**HfO2 (Pca2_1): setting the minimum direct gap by biaxial strain in the (001) plane**

At which biaxial strain in the (001) plane does the minimum direct gap of HfO2 (Pca2_1) reach 4.537 eV, within 0.010 eV? We answer this with PBE calculations in VASP 6.6.1. Runs are only possible at the settings -3.6, -2.4, -1.2 and 0 %.

We start at -3.6 % and obtain 4.308 eV. Since the first run already sat at the end of the range and fell short of the target, only settings on one side are left. Next is -1.2 %: 4.535 eV. This meets the target of 4.537 eV within tolerance, and the search ends after two runs in total.